## Picking a crystal by volume per atom among crystals that contain nitrogen

The question is which of 12 crystals that contain nitrogen has a volume per atom of 17.139 Å³, within 0.600 Å³. I calculated the volume per atom with PBE in VASP 6.6.1, one candidate at a time. Known mean atomic mass for all candidates:

| candidate | mean atomic mass (u) |
|---|---|
| AlIn3AsN3 (Pm) | 61 |
| Hf4Ti2C3N3 (Pm) | 74 |
| W4SN (I-4m2) | 130 |
| Ga3Sb2N (P3m1) | 78 |
| HfVCN (R3m) | 64 |
| Ta2NbCN2 (Pm) | 82 |
| Hf3TiCN3 (P4mm) | 80 |
| ZrHfTi3N5 (Imm2) | 48 |
| Cs2Zn3SeN2 (P6/mmm) | 71 |
| AlB3N4 (P3m1) | 14 |
| B2PN (P3m1) | 17 |
| ZnSiN2 (P2_1/c) | 30 |

For crystals that contain nitrogen, earlier results suggest that those with a higher mean atomic mass mostly have a larger volume per atom too. That helps narrow down which candidate to try.

The first candidate is ZnSiN2, and its volume per atom comes out at 11.152 Å³.

Too low. Moving to a higher mean atomic mass, the next candidate is AlIn3AsN3 (61 u), which gives 17.421 Å³.

This crystal fits 17.139 Å³, which means the search is over after two runs.